**Finding the biaxial strain in the (110) plane that gives YN (rock salt) a chosen volume per atom**

The question is what biaxial strain in the (110) plane brings the volume per atom of YN (rock salt) to 14.34 Å³, give or take 0.03 Å³. It is settled by HSE06 calculations in VASP 6.6.1. The choice is restricted to -1.6, -0.8, 0, +0.8 and +1.6 %.

The first run, at 0 %, gives 14.50 Å³. -0.8 % is tried next because the value so far is too high and stretching a crystal usually gives it more volume. The result is 14.33 Å³. That is within the tolerance, so the search ends here.